At which biaxial strain in the (001) plane does GeSn3O8 (I-42m) attain a density of 6.94 g/cm³, within 0.02 g/cm³? The question was addressed by a series of PET-MAD-S 1.6 calculations in UPET. The runs are restricted to the settings -2.4, -1.2, 0, +1.2 and +2.4 %.

Starting at 0 % gave 7.09 g/cm³.

It is known that stretching a crystal usually lowers its density. Because the current value is too high, +2.4 % was chosen next, and it yielded 6.91 g/cm³.

With the target between the values at 0 % and +2.4 %, an intermediate setting of +1.2 % was chosen. This yielded 7.00 g/cm³.

Neither +1.2 % nor +2.4 % gives a result within the tolerance of the target, although 6.94 g/cm³ lies between the two. No further settings are available between them. The best result is 6.91 g/cm³, obtained with +2.4 %, and the target corresponds to about +2.0 % on a straight line between the two results.

The following table collects every run described in this section, ordered as they were made.

| strain (%) | density (g/cm³) |
|---|---|
| 0 | 7.09 |
| 2.4 | 6.91 |
| 1.2 | 7.00 |